**The density of crystals of space group C2/m: a targeted screening**

Which of 13 crystals of space group C2/m has a density of 7.1 g/cm³, within 0.1 g/cm³? We calculate the density one candidate at a time with rev-vdW-DF2 in VASP.

The following table collects the mean atomic mass, which is known in advance for all candidates.

| candidate | mean atomic mass (u) |
|---|---|
| GeSnBi4Se8 | 118.5 |
| FeNiI4 | 103.7 |
| Sn3Se2S4 | 71.4 |
| CoPS3 | 37.2 |
| Zr4HfPtS12 | 62.4 |
| Ga2NiS4 | 46.6 |
| TaNbS4 | 67.0 |
| TeSe2 | 95.2 |
| Sn2OF2 | 58.3 |
| FeNiBr4 | 72.4 |
| FeNiCl4 | 42.7 |
| Pb2TeSe | 155.2 |
| Hf2TiSe6 | 97.6 |

Previous results for crystals of space group C2/m suggest that their density mostly rises with the mean atomic mass, being higher where the mean atomic mass is higher. This relation guided which candidates were tried.

The first candidate is Sn3Se2S4, whose density comes out as 4.9 g/cm³. To raise the result, we choose a crystal with a higher mean atomic mass, GeSnBi4Se8 at 118.5 u, which gives 7.1 g/cm³. That places it within the tolerance, and the search concludes after two runs.